**Looking through crystals that contain ruthenium for a given density of states near the Fermi level**

Of 14 crystals that contain ruthenium, I want the one whose density of states near the Fermi level is 0.840 states/eV per atom, within 0.030 states/eV per atom. Calculations with r2SCAN in VASP are done for one candidate at a time. Earlier calculations already give the mean nearest-neighbour distance for every candidate. These values are collected in the following table.

```
candidate   structure  mean nearest-neighbour distance (Å)
Ni2PdRuGe4         Pm                               2.4033
Ti2AlRu3       P4/mmm                               2.6245
HfRu3N4          C2/m                               2.1260
PdRu3Ge4           Pm                               2.4822
Ti2CuRu          P4mm                               2.5799
RuW2            P-3m1                               2.6831
Ru3CN2           Amm2                               1.9634
NbRuMoC         P-6m2                               2.2843
Ru2Mo          I4/mmm                               2.6692
Ti4Co4NiRu     P4/mmm                               2.5156
Co6NiRu          Pmm2                               2.4536
RuMo3          P2_1/m                               2.6494
Co3NiRu           R3m                               2.4892
NiPtRu2          P4mm                               2.6046
```

Among crystals that contain ruthenium, the mean nearest-neighbour distance and the density of states near the Fermi level have mostly risen together in earlier results: where the mean nearest-neighbour distance is larger, the density of states near the Fermi level is usually higher. The search uses this as a guide. The calculation for RuW2, the first candidate, gives 1.152 states/eV per atom. That is too high, so the next candidate should have a smaller mean nearest-neighbour distance: Co6NiRu, with 2.4536 Å. It gives 0.864 states/eV per atom. The search is complete after two runs, since this crystal is the one that was looked for.